The task is to find, among 13 crystals of space group Cmmm that contain lead, a crystal with a density of 10.6 g/cm³, within 0.2 g/cm³. The density is computed for one candidate after another, using PBEsol in the unnamed plane-wave code.

The table below gives the known mean atomic mass of every candidate.

| candidate | mean atomic mass (u) |
|---|---|
| Cd2SnPbS4 | 85 |
| Mn3Co2NiPb6 | 132 |
| SnPb3Te4 | 156 |
| SnPb3Se4 | 132 |
| Pb6Te4SeS | 155 |
| Hg2SnPb | 182 |
| ZrNb2Pb3O9 | 70 |
| ZrTi2Pb3O9 | 64 |
| Mg2SnPbS4 | 63 |
| Ge3PbO8 | 46 |
| SnPb5Se2S4 | 120 |
| Hg2SnPbS4 | 107 |
| SiSn2PbO8 | 50 |

Earlier results give us a guide for crystals of space group Cmmm that contain lead. The mean atomic mass and the density mostly rise together in them. So a higher mean atomic mass points to a higher density. Step 1: calculate Mg2SnPbS4. The result is 4.8 g/cm³. This is too low. So we choose a crystal with a higher mean atomic mass: Hg2SnPb, with 182 u. It gives 11.6 g/cm³. From the last two points, a straight line predicts a mean atomic mass of roughly 164 u. The nearest remaining crystal is SnPb3Te4, with 156 u. It yields 7.9 g/cm³. Consider the range that the search rule and the earlier results allow. The wanted mean atomic mass lies between 156 u and 182 u. We check the untried candidates against this range. None of them falls inside it. The best result remains 11.6 g/cm³, obtained for Hg2SnPb.